### Locating a prescribed formation energy within crystals of four elements

The aim is to find, among 12 crystals of four elements, one with a formation energy of -0.376 eV/atom, within 0.060 eV/atom. Candidates are calculated one after the other with r2SCAN in the unnamed plane-wave code. Each candidate has a volume per atom from earlier calculations. These are listed below.

\begin{tabular}{lr}
\hline
candidate & volume per atom (Å³) \\
\hline
Al3CoNiRu (P4mm) & 12.161 \\
ZrTaCN (P3m1) & 11.586 \\
MgSn2TeO6 (Fm-3m) & 12.508 \\
NbPb2BiO6 (Amm2) & 16.994 \\
Al3Ga2AsP4 (R3m) & 20.900 \\
Al2GaIn3P6 (P1) & 22.924 \\
ZrHfAlN3 (I4mm) & 10.885 \\
Al3Ga3Sb2As4 (Cm) & 24.806 \\
CuAgIrRu (P3m1) & 14.230 \\
AlInAg2Te4 (P222\_1) & 32.398 \\
KTaBi2O6 (P4mm) & 15.581 \\
TaInSe2S2 (P2\_1/c) & 21.728 \\
\hline
\end{tabular}

Among crystals of four elements, a larger volume per atom has mostly gone with a higher formation energy in earlier results. The search uses this as a guide. For Al3Ga2AsP4, the first candidate, the formation energy is -0.630 eV/atom. Too low. A crystal with a larger volume per atom is chosen, Al2GaIn3P6 (22.924 Å³), and gives -0.514 eV/atom. Fitting a straight line to the last two points places the target near a volume per atom of 25.332 Å³. Al3Ga3Sb2As4, with 24.806 Å³, is nearest among those left and yields -0.422 eV/atom. The search ends with this crystal.